For CaY2Te4 (P2/m), the share of Te replaced by Se is sought at which the transverse speed of sound comes to 2.17 km/s, with a tolerance of 0.02 km/s. The runs are PBEsol calculations performed in VASP 6.6.1. Within the present scheme, calculations are possible exclusively at 25, 50, 75 and 100 %.

Starting at 75 %, the calculation returns 2.40 km/s. The first result lies above the target, but the direction in which to proceed cannot be inferred from one run. At 25 %, the value is 2.17 km/s. The result is within the tolerance, so the search is complete after two runs.